Here the question is at which pressure the lattice parameter a of ZrC (rock salt) comes to 4.7083 Å (within 0.0020 Å). Calculations with MACE-MPA-0 in MACE provide the answer. Runs are available at 0, 2, 4 and 6 GPa and at no other settings.

Beginning at 0 GPa, we find 4.7292 Å. The value so far is too high. Since pressure usually shortens the lattice parameters, the next run moved to 2 GPa, which gave 4.7182 Å. Following a straight line through the two most recent runs, we expect the target around 3.8 GPa. At 4 GPa, the nearest available setting, we obtain 4.7076 Å. That result lies within the tolerance, and no further runs were needed. The search took three runs in total.